Here we search 13 crystals of space group P-3m1 that contain nitrogen for a density of 6.82 g/cm³, allowing 0.30 g/cm³ either way. Every calculation is a PET-OMat-S run in UPET, made for one candidate before moving on. The table lists the candidates together with their mean atomic masses, which are already known.

```
candidate  mean atomic mass (u)
Li2ZrN2                   26.62
MgZn2N2                   36.62
Hf3CN2                    95.92
HfTi3AlN3                 48.89
ZrHfTaN3                  82.11
VMoN2                     43.73
NbMoN2                    54.22
Hf2TiCrN4                 64.11
TiMo2N3                   46.96
TaMoN2                    76.23
ScInBN3                   35.43
TiNbN2                    42.20
Sc5FeN6                   30.39
```

For crystals of space group P-3m1 that contain nitrogen, earlier results indicate that the density is mostly higher where the mean atomic mass is higher. We let this steer the search. Take TiMo2N3 first. Its calculated density is 7.83 g/cm³. To bring the value down, we move to MgZn2N2, whose mean atomic mass of 36.62 u is lower. Its result is 5.41 g/cm³. Drawing a straight line through the two most recent results, we expect the target near a mean atomic mass of 42.64 u. The closest remaining candidate is TiNbN2, at 42.20 u, which yields 6.64 g/cm³. This is the crystal that meets the target of 6.82 g/cm³, and we stop after three runs.